Calculations with r2SCAN in VASP are used to determine the biaxial strain in the (001) plane at which CsOs2O6 (Fd-3m) has an in-plane stress of -4.28 GPa, within 0.80 GPa. Calculations are available only at -3, -1.5, +1.5 and +3 %, so the question can be answered only for these settings.

For the first run, at -3 %, the value obtained is -8.73 GPa. As the result is too low and more stretching needs more tensile stress, the search moves to +1.5 %. That run gives 3.85 GPa. The last two runs, joined by a straight line, point to roughly -1.4 %. Since -1.5 % is the nearest setting available, it is calculated next and gives -4.20 GPa. That value is acceptable, and the search is complete.